We want the Debye temperature of GaIn3P4 (P-43m) to equal 217.2 K, within 4.0 K. The setting we vary is the share of P replaced by Sb. Each run is a PET-MAD-S 1.6 calculation in UPET. Keep in mind that only a few settings are available. They are 25, 50, 75 and 100 %.

Let us start with 25 %. The result is 276.8 K. The first run sat at one end of the range of settings, and its result came out too high. That leaves settings on one side only. The next run, at 75 %, gives 220.0 K. That is what we wanted. The target of 217.2 K is reached within the tolerance, and the search ends after two runs.